## Adjusting pressure to set the lattice parameter c of Ba2TeO (P3m1)

Target: a lattice parameter c of 8.4018 Å (tolerance 0.0020 Å) for Ba2TeO (P3m1), adjusted through the pressure. Method: PBE, VASP. Calculations are available only at 0, 1.5, 3 and 4.5 GPa.

Starting at 0 GPa, the calculation gives 8.4272 Å. It is known that pressure usually shortens the lattice parameters. As the value so far is too high, the next run used 1.5 GPa and yielded 8.4168 Å. A straight line through the last two runs reaches the target at about 3.7 GPa. The nearest available setting is 3 GPa, which gives 8.4012 Å. This is within the tolerance, and the search ends after three runs.